This search looks for a crystal with a Debye temperature of 278.44 K, within 4.00 K, among 10 crystals that contain nickel. The Debye temperature is calculated with PBEsol in VASP 6.6.1, one candidate at a time. The table below gives the known volume per atom of each candidate. The values are taken from earlier calculations.

```
candidate             volume per atom (Å³)
NiRuSi4 (R-3m)                      13.905
InNi2Cu (I4/mmm)                    12.773
K2NiAs2 (Cmcm)                      25.741
LuNiP (half-Heusler)                16.191
Al3NiAg2 (P4/mmm)                   14.464
FeNi6Pt (Fm-3m)                     11.191
NbAlNiRu (P4mm)                     13.726
NiCuPd4Sn2 (Pmmm)                   14.841
MgNi2Ge (Heusler)                   12.415
In2NiS4 (spinel)                    19.923
```

For crystals that contain nickel, earlier results show a trend. Where the volume per atom is larger, the Debye temperature is mostly lower. The choice of candidates follows this trend. The first candidate is Al3NiAg2. Its Debye temperature comes out as 337.58 K. The value is too high. LuNiP is calculated next, because its volume per atom of 16.191 Å³ is larger. The result is 325.41 K. The target is lower than this result. The next choice is In2NiS4, whose volume per atom is larger, at 19.923 Å³. It gives 280.73 K. This is the crystal the search was looking for. It was found after three runs.